Matching a target density of states near the Fermi level within crystals that contain zirconium

Using PBEsol in VASP, I calculate the density of states near the Fermi level of one candidate at a time, looking among 9 crystals that contain zirconium for a value of 0.784 states/eV per atom within 0.020 states/eV per atom. The table below lists the mean nearest-neighbour distance of every candidate, taken from earlier calculations.

| candidate | structure | mean nearest-neighbour distance (Å) |
|---|---|---|
| ZrTiSi2 | Pmmm | 2.6961 |
| ScZrGa2 | Pmmm | 2.9037 |
| Zr2Ta3NbN3 | Cm | 2.1620 |
| ZrHfW2C4 | C2/m | 2.2068 |
| ZrHfPd2Si4 | Pm | 2.4999 |
| Zr3Ag3Hg2 | Pmm2 | 2.9028 |
| ZrMoCN | P4/mmm | 2.2050 |
| CaZrNi6B | P4mm | 2.3124 |
| ZrAlNi2 | Heusler | 2.6228 |

Among crystals that contain zirconium, a larger mean nearest-neighbour distance has mostly gone with a higher density of states near the Fermi level in earlier results. This guides which candidate I try next. The first candidate is ZrHfW2C4, and its density of states near the Fermi level comes out as 0.285 states/eV per atom. Too low. I pick ScZrGa2, with a larger mean nearest-neighbour distance of 2.9037 Å, and get 0.796 states/eV per atom. This crystal fits the requirement. Search complete.